## Adjusting biaxial strain in the (100) plane to reach a chosen density in Ca3ZnF8 (Cmmm)

Which biaxial strain in the (100) plane brings the density of Ca3ZnF8 (Cmmm) to 3.07 g/cm³, within 0.01 g/cm³? Calculations with PBE, done in CP2K, settle this. Only the settings -3.6, -2.4, -1.2 and 0 % can be computed.

The search starts at -3.6 %. The result is 3.19 g/cm³. Result so far: too high. From physics, stretching a crystal usually lowers its density. The search therefore continues with -2.4 %, which gives 3.13 g/cm³. From the last two runs, a straight line puts the target at about -1.2 %. At -1.2 %, the closest setting, the run gives 3.07 g/cm³. This lies within the tolerance. The search is complete after three runs.